We want the strain normal to the plane of TiSi2O6 (C222) to come to 1.37 %, give or take 0.30 %, by changing the biaxial strain in the (001) plane. Each run is a calculation with CHGNet 0.3.0 in the chgnet package. Only the following settings are available for runs: -2, -1, +1 and +2 %.

The run at +1 % comes first and gives −1.32 %. Our current result is too low. We know that a crystal that is stretched in a plane usually gets thinner across it, and this tells us to move to −2 %. There the value is 2.50 %. A straight line through the last two runs reaches the target at about −1.1 %. The nearest available setting is −1 %, which gives 1.26 %. That is within the tolerance, and the search is complete.